The electron affinity of ZnSnBr6 (single layer) should come to 5.41 eV, within 0.01 eV. The question is which biaxial strain in its plane achieves this, and PW91 calculations in PySCF settle it. Before these calculations, the structures had already been relaxed with PBEsol. The calculations could be run only at 0, +1, +2 and +4 %.

A first run at +1 % returns 5.24 eV.

So far the value is too low. To learn which way to move, we also run at +2 %. That gives 5.29 eV.

By a linear estimate, the target lies near +4.4 %. The next run uses the closest setting, +4 %. It returns 5.41 eV.

The value falls within the tolerance. With three runs, the search is complete.